Among 12 crystals that contain tantalum, the crystal with a formation energy of −3.391 eV/atom, within 0.100 eV/atom, was searched for by calculating candidates individually with PBE in VASP.

For reference, the previously calculated mean nearest-neighbour distance of each candidate is given in the table.

| candidate | structure | mean nearest-neighbour distance (Å) |
|---|---|---|
| TaMoN2 | R-3m | 2.185 |
| Hf3Ta5Si8 | Pm | 2.529 |
| HfTaSiC | P4/mmm | 2.454 |
| TaAlO4 | I4_1md | 1.919 |
| Ta3Si5 | Pmmm | 2.564 |
| Ta3Mo | Fm-3m | 2.835 |
| Zr2TiTaN4 | P4/mmm | 2.237 |
| La3TaO7 | Cmmm | 2.174 |
| ZrTaCN | R3m | 2.241 |
| TiTaCoRu | P4mm | 2.645 |
| ZrTa2N3 | P-6m2 | 2.247 |
| TaSbSe5 | I4mm | 2.510 |

In previous work on crystals that contain tantalum, crystals with a larger mean nearest-neighbour distance were found for the most part to have a higher formation energy. This observation informed the order in which candidates were examined.

For the first candidate, TaSbSe5, the calculation gave 0.014 eV/atom. With the result above the target, the search moved to La3TaO7, whose mean nearest-neighbour distance is smaller at 2.174 Å, and obtained −3.382 eV/atom. La3TaO7, at −3.382 eV/atom, fulfils the criterion, and the search concluded after two runs.